### The minimum direct gap of SiC (zinc blende) as a function of thickness of a hydrogen-capped film with (110) faces

Calculations with HSE06@PBE, run in GPAW, were set up to find the thickness of a hydrogen-capped film with (110) faces at which the minimum direct gap of SiC (zinc blende) reached 2.987 eV, give or take 0.040 eV. Before these calculations, the crystal structures had been relaxed with r2SCAN. Only a fixed set of settings was available for the simulations: 6.2, 9.2, 12.3 and 15.4 Å.

The search began at 12.3 Å, which gave 2.768 eV.

The first value was too low. Without knowing which way to move, we ran a second calculation at 15.4 Å, which gave 2.639 eV.

That step went the wrong way, so the next run was at 9.2 Å, on the other side. It gave 2.991 eV.

This result fell within the tolerance, so no further runs were needed. In all, the search took three runs.

All of these runs are collected in the following table, in the order they were carried out.

```
thickness (Å)  minimum direct gap (eV)
12.3                             2.768
15.4                             2.639
9.2                              2.991
```